# Finding the strain along [0001] under uniaxial stress that gives Cr3Mo3Si2 (R32) its wanted uniaxial stress

For Cr3Mo3Si2 (R32), we search for the strain along [0001] under uniaxial stress that brings the uniaxial stress to 9.0 GPa, within 1.0 GPa. Each run uses r2SCAN in VASP. Only the settings -3, -1.5, +1.5 and +3 % are available for a run, and the search stays within them.

The first run, at -1.5 %, gives -5.4 GPa.

So far the value is too low. We know that more stretching needs more tensile stress. This points to +3 % as the next setting, and it yields 9.7 GPa.

This meets the target of 9.0 GPa within the tolerance, after two runs in total.

Exactly 9.0 GPa would correspond to about +2.79 %, interpolating between the runs.